# Search for a target maximum zone-centre phonon frequency without LO shift among elemental crystals

We search 8 elemental crystals for a maximum zone-centre phonon frequency without LO shift of 248.1 cm⁻¹, allowing a tolerance of 5.0 cm⁻¹. Each candidate is treated individually with SIESTA 5.4.2 at the PW91 level.

Previously calculated values of the volume per atom are available for all candidates and are reported in the table that follows.

\begin{tabular}{lrr}
\hline
candidate & structure & volume per atom (Å³) \\
\hline
Se & P3\_121 & 27.7 \\
Mg & hcp & 22.9 \\
Rh & hcp & 14.2 \\
Pd & hcp & 15.4 \\
Y & hcp & 32.5 \\
Ni & hcp & 10.9 \\
Te & P3\_121 & 35.0 \\
Ru & hcp & 13.8 \\
\hline
\end{tabular}

Within elemental crystals, a larger volume per atom has mostly been found together with a lower maximum zone-centre phonon frequency without LO shift in previous results, and this observation informs which candidate is examined next. The initial candidate, Pd, returns a maximum zone-centre phonon frequency without LO shift of 214.3 cm⁻¹. The value lies below the target. The next candidate, Ru, has a smaller volume per atom of 13.8 Å³ and gives 250.8 cm⁻¹. This identifies the crystal sought, and no further candidates need to be examined.